### Adjusting biaxial strain in the (0001) plane to reach a given volume per atom in ZrHfTiPb3O9 (P3m1)

Goal: a volume per atom of 13.65 Å³ for ZrHfTiPb3O9 (P3m1), within 0.03 Å³, set by biaxial strain in the (0001) plane. All runs are r2SCAN calculations in VASP. Calculations can be set up at -1, 0, +1 and +2 % and at no other settings.

At -1 %, the result is 13.58 Å³. The value is too low. Since stretching a crystal usually gives it more volume, the next run uses 0 %, which gives 13.75 Å³. Look at -1 % and 0 %. No other setting lies between them. The target of 13.65 Å³ falls between their results. But both results miss the tolerance. So the search ends with -1 % as the closest, at 13.58 Å³. Drawing a straight line between the two results gives about -0.6 %.